# Tuning the mean nearest-neighbour distance of MgTiBi2O6 (R-3) by biaxial strain in the (0001) plane

For MgTiBi2O6 (R-3), we look for the biaxial strain in the (0001) plane that brings the mean nearest-neighbour distance to 2.079 Å, allowing a tolerance of 0.003 Å. Each run is a calculation with SevenNet-0+D3(BJ) in SevenNet 0.13.0. It is worth stating the constraint explicitly: the only settings available for runs are -3, -1.5, 0, +1.5 and +3 %.

A first run at -3 % yields 2.038 Å. The value so far is too low. Since stretching a crystal usually moves its atoms apart, the next setting should lie on the side this indicates, and so we take 0 %, which gives 2.066 Å. From a linear estimate based on the last two runs, the target should lie near +1.4 %. The run at +1.5 %, as close as the settings allow, gives 2.081 Å. The result is close enough to the target of 2.079 Å, and no further runs are needed.